**Effect of pressure on the density of states near the Fermi level of SiGeC (Ima2)**

Target: a density of states near the Fermi level of 0.305 states/eV per atom for SiGeC (Ima2), within 0.004 states/eV per atom. Setting varied: pressure. Method: SOGGA in VASP 6.6.1. Values are available at 0, 3, 6 and 9 GPa. Other settings have no entries.

We start at 0 GPa. This gives 0.386 states/eV per atom. The first result, from an end setting, was too high. Settings on one side are all that is left. We try 6 GPa next. The result is 0.335 states/eV per atom.

The last two runs give a linear estimate of about 9.5 GPa. The next run is at 9 GPa, the nearest available setting. It gives 0.305 states/eV per atom. This is within the tolerance. The search ends here.

The runs are listed here in the order they were made.

| pressure (GPa) | DOS within 0.2 eV of the Fermi level (states/eV per atom) |
|---|---|
| 0 | 0.386 |
| 6 | 0.335 |
| 9 | 0.305 |